# Target maximum zone-centre phonon frequency without LO shift among crystals that contain gallium

This page records a search among 8 crystals that contain gallium for a maximum zone-centre phonon frequency without LO shift of 372.9 cm⁻¹, with a tolerance of 4.0 cm⁻¹. Each candidate is calculated in turn with PBE+D3(BJ) in GPAW. We already have the mean atomic mass for all the candidates. It is given in the table below.

| candidate | structure | mean atomic mass (u) |
|---|---|---|
| Ga2TeSe | R3m | 87 |
| GaAlSb2 | P-4m2 | 85 |
| GaInAs2 | R3m | 84 |
| GaAlAs2 | P3m1 | 62 |
| GaAlP2 | P-4m2 | 40 |
| GaSe | R3m | 74 |
| GaAs | wurtzite | 72 |
| GaInSe2 | P6_3mc | 86 |

Among crystals that contain gallium, a higher mean atomic mass has mostly gone with a lower maximum zone-centre phonon frequency without LO shift in earlier results. We use this to choose the next candidate. Starting with GaInSe2, the result is 269.7 cm⁻¹. This is below the target, so we move to a crystal with a lower mean atomic mass, namely GaAlAs2 (P3m1) (62 u), which gives 359.3 cm⁻¹. The result is too low. Choosing a lower mean atomic mass, we take GaAlP2, whose mean atomic mass is 40 u, and get 441.5 cm⁻¹. Across three runs, nothing turned up. The results and the search rule together point to a mean atomic mass somewhere between 40 u and 62 u, and no remaining candidate has a value there. Of those calculated, GaAlAs2 (P3m1) came closest, with 359.3 cm⁻¹.